Using r2SCAN in VASP 6.6.1, we look for the thickness of a film with (100) faces at which ThSO (P4/nmm) has a band gap of 3.8 eV, give or take 0.1 eV. The settings we can compute are limited to 3.9, 5.9, 7.9 and 9.8 Å.

The first run, at 7.9 Å, gives 2.6 eV. The value is too low. With a single run we cannot yet tell the direction, so the next run is at 5.9 Å, which gives 2.9 eV. We are getting closer but have not reached the target yet, so we continue to 3.9 Å, which gives 3.7 eV. That is within the tolerance, so the search stops here.

Here is a summary of all the runs above, listed in the order we ran them.

```
thickness (Å)  band gap (eV)
7.9                      2.6
5.9                      2.9
3.9                      3.7
```